We look for the share of Na replaced by Rb that brings the volume per atom of NaO3 (I4/mcm) to 18.9 Å³ within 0.3 Å³, using PBE in SIESTA 5.4.2. Runs are possible at 0, 25, 50, 75 and 100 %, and at no other setting.

We begin with 75 %. The result is 18.3 Å³.

This falls short of the target, and one point cannot tell the direction. A second run at 25 % gives 14.4 Å³.

The last step went the wrong way, so we try 100 %, on the other side. It gives 19.7 Å³.

The search ends without a match. Settings 75 % and 100 % lie next to each other and enclose the target 18.9 Å³, yet both miss the tolerance. We report 75 % as the closest, at 18.3 Å³, and estimate by linear interpolation that the target corresponds to about 86 %.